Calculations with HSE06+D3 in VASP are used to find the biaxial strain in the (0001) plane at which ZrSe2 (R-3m) has a volume per atom of 27.02 Å³. A deviation of up to 0.06 Å³ is accepted. Only -1.5, -0.75, 0, +0.75 and +1.5 % are possible as settings for the runs.

The search starts at 0 %. The result is 26.71 Å³.

The current result is too low, and stretching a crystal usually gives it more volume. The search therefore continues with +0.75 %, which gives 27.01 Å³.

This is within the tolerance. The search is complete.